### The strain along [001] under uniaxial stress at which NdS (rock salt) attains a given density of states near the Fermi level

The strain along [001] under uniaxial stress is sought at which NdS (rock salt) has a density of states near the Fermi level of 1.75 states/eV per atom, within 0.01 states/eV per atom, using calculations with PBEsol in PySCF 2.15.1. All structures used here had previously been relaxed with PBE. Calculations are available only at -2.4, -1.2, 0, +1.2 and +2.4 %.

The first run, at 0 %, gives 1.61 states/eV per atom.

The value is too low, but one run cannot show the direction. A second run at -2.4 % gives 1.05 states/eV per atom.

The last step led away from the target, and the run at +1.2 %, on the other side, yields 1.72 states/eV per atom.

Since the last step fell short in the right direction, the next run goes on to +2.4 % and gives 1.75 states/eV per atom.

With this value inside the tolerance, no further runs are needed.